We want to find the biaxial strain in the (0001) plane at which Pb2SeS (R-3m) has a minimum direct gap of 1.471 eV, give or take 0.001 eV. The runs use TASK in GPAW. Before these calculations, the crystal structures had been relaxed with PBE. The set of settings that can be run is fixed to -1.5, -0.75, 0, +0.75 and +1.5 %.

We start at -0.75 % and get 1.424 eV. Since the result falls short and a single run shows no direction, we check 0 % as well. There the value is 1.464 eV.

The last step went the right way but not far enough, so we go further, to +1.5 %. It gives 1.471 eV. This meets the target within the tolerance. The search took three runs in total.